The question was which of 12 crystals that contain gallium reaches a band gap of 0.288 eV within 0.040 eV, and we answered it by calculating one candidate at a time with PBEsol+D3 in GPAW. Each structure was first relaxed with PBE+D3(BJ), and these calculations started from the result.

The mean atomic mass, already known for every candidate, is listed below.

| candidate | structure | mean atomic mass (u) |
|---|---|---|
| GaInTeSe | R3m | 98 |
| GaAuTeSe | P3m1 | 118 |
| GaIn2Se3 | C2/m | 89 |
| Ga2SeS | P3m1 | 63 |
| GaS | P6_3mc | 51 |
| GaTlS2 | P-6m2 | 85 |
| Ga8Se5S3 | P3m1 | 66 |
| GaSe | P-6m2 | 74 |
| GaIn3Se4 | P2_1/m | 91 |
| GaCuI4 | C2/m | 107 |
| Ga4As2PN | Pmm2 | 59 |
| GaInS2 | R3m | 62 |

For crystals that contain gallium, earlier results show a smaller band gap mostly where the mean atomic mass is higher, so this trend guides the search.

For GaInS2, the first candidate, the band gap is 0.837 eV. Too high, so a higher mean atomic mass was needed next. GaIn2Se3, with a mean atomic mass of 89 u, yields 0.736 eV. The value is above the target, and the next candidate therefore has a higher mean atomic mass. For GaAuTeSe, with 118 u, the result is 0.000 eV. A linear estimate from the last two results points to a mean atomic mass of about 107 u. Among those left, GaCuI4 (107 u) is closest, with a result of 0.000 eV. Since the result is too low, we chose GaIn3Se4, whose mean atomic mass is lower at 91 u, and obtained 0.309 eV. GaIn3Se4 meets the target with 0.309 eV, after five runs in total.